Which of 11 crystals of space group I-4m2 has a mean nearest-neighbour distance of 2.535 Å, within 0.030 Å? The mean nearest-neighbour distance is calculated with PBE+D3(BJ) in CP2K 2026.2, one candidate at a time. The known mean atomic mass of the candidates is as follows.

| candidate | mean atomic mass (u) |
|---|---|
| GeO2 | 35 |
| Cd2PbSe3 | 111 |
| Ga2InP3 | 58 |
| Ga3As2N | 62 |
| Ga2InSb3 | 103 |
| Mg5TeSe2S2 | 47 |
| AlSb2As3 | 83 |
| Al5SbAs4 | 56 |
| Ga2InN3 | 49 |
| Hg3SeS2 | 124 |
| Ga2InAs3 | 80 |

Earlier work on crystals of space group I-4m2 shows a trend. A higher mean atomic mass mostly comes with a larger mean nearest-neighbour distance. The next candidate is chosen with this in mind.

The first candidate is Al5SbAs4. Its mean nearest-neighbour distance comes out at 2.486 Å. Too low. The next candidate should have a higher mean atomic mass. Ga3As2N, at 62 u, gives 2.261 Å. This result goes the wrong way. By the rule of thumb, Ga3As2N should have come closer. Clearly the mean atomic mass is not the only factor. The search continues. Since the result is too low, AlSb2As3 comes next. Its mean atomic mass of 83 u is higher. The calculation gives 2.612 Å. The last two results define a straight line. It meets the target at a mean atomic mass of about 78 u. Ga2InAs3, at 80 u, is nearest among those left. It yields 2.508 Å. This is the crystal that was sought.